Target: an effective electron mass of 0.381 mₑ ± 0.020 mₑ, sought among 11 crystals of space group R3m. Each candidate is a separate LDA calculation in CP2K. All structures were relaxed with r2SCAN in an earlier step, and were not relaxed again for these calculations.

Earlier calculations give the following values of band gap for the candidates:

```
candidate,band gap (eV)
AlGa4P5,1.473
ScSbO3,3.240
Al4Cd2S7O,0.765
Al3Ga2P5,1.470
ScH3C3O6,3.461
Mg2Cd3Te5,0.924
Al7As5P2,1.417
ScAlMgO4,4.254
Ga7As5P2,0.522
Zn2Cd2HgS5,0.406
CaZnO2,2.215
```

Earlier results for crystals of space group R3m show that those with a larger band gap mostly have a larger effective electron mass, and this guided the choice of candidates. Mg2Cd3Te5 is calculated first and gives 0.083 mₑ. The value is below the target, so AlGa4P5 is chosen for its larger band gap of 1.473 eV. Its result is 0.343 mₑ. As the result falls short of the target, the next candidate has a larger band gap. CaZnO2 (2.215 eV) yields 0.375 mₑ. This crystal is therefore the one sought, and the search ends here.